At which share of As replaced by Si does the lattice parameter b of NbAs2 (C2/m) come to 3.3438 Å, to within 0.0030 Å? We answer this question with PBEsol calculations in VASP. Only the settings 0, 4.17, 8.33 and 12.5 % may be used for runs. Intermediate values are not accessible.

We begin at 0 %, which yields 3.3628 Å.

The first run was made at the extreme setting, and the value obtained is too high. Only settings on one side remain, so 8.33 % is taken next. It gives 3.3190 Å.

From a linear estimate based on the last two runs, the target should be reached at about 3.6 %. The run at 4.17 %, the nearest possible setting, gives 3.3444 Å.

This agrees with the target within the tolerance, and the search concludes.